### Searching crystals of space group P2_1/m for a target longitudinal speed of sound

The target is a longitudinal speed of sound of 2.14 km/s with a tolerance of 0.20 km/s, among 10 crystals of space group P2_1/m. Calculations use PBE in the unnamed code, one candidate at a time.

Known values of mean atomic mass for all candidates:

| candidate | mean atomic mass (u) |
|---|---|
| Y2Si2O7 | 31 |
| BeAl2O4 | 18 |
| Y2O3 | 45 |
| BeAlGaO4 | 24 |
| Sb2Te2Se | 116 |
| NiPd2IrGe2 | 102 |
| Ni3PdSi4 | 49 |
| HfTi2N3 | 53 |
| Sb2Te2S | 106 |
| Ba2Cd2BiAsF2 | 103 |

Earlier calculations on crystals of space group P2_1/m show mean atomic masses and longitudinal speeds of sound mostly moving in opposite directions: a higher mean atomic mass tends to come with a lower longitudinal speed of sound. The search relies on this.

The first calculation, for Ba2Cd2BiAsF2, gives a longitudinal speed of sound of 3.11 km/s. This is too high, so the next candidate has a higher mean atomic mass: Sb2Te2Se, at 116 u. It gives 2.18 km/s. This crystal is the one that was looked for, so the search ends after two runs.